# Adjustment of the density of TiMo (Cmmm) by variation of the strain along [001] under uniaxial stress

The question is at which strain along [001] under uniaxial stress the density of TiMo (Cmmm) reaches 7.713 g/cm³, within 0.006 g/cm³. It is answered by PBEsol calculations in VASP. Only the settings -1.5, 0, +1.5 and +3 % can be used for the runs.

At -1.5 %, a value of 7.790 g/cm³ is found in the first run. Because stretching a crystal usually lowers its density, a value that is too high indicates on which side the next setting should lie. The setting +1.5 % was taken and yielded 7.731 g/cm³. Linear estimation from the last two runs points to about +2.4 %, so +3 % is used as the nearest setting. This yields 7.701 g/cm³. A setting that meets the tolerance was not found. The results at +1.5 % and +3 %, which are neighbours among the available settings, lie on either side of 7.713 g/cm³, and the one at +3 % is closest, with 7.701 g/cm³. By linear interpolation, 7.713 g/cm³ would be reached at about +2.4 %.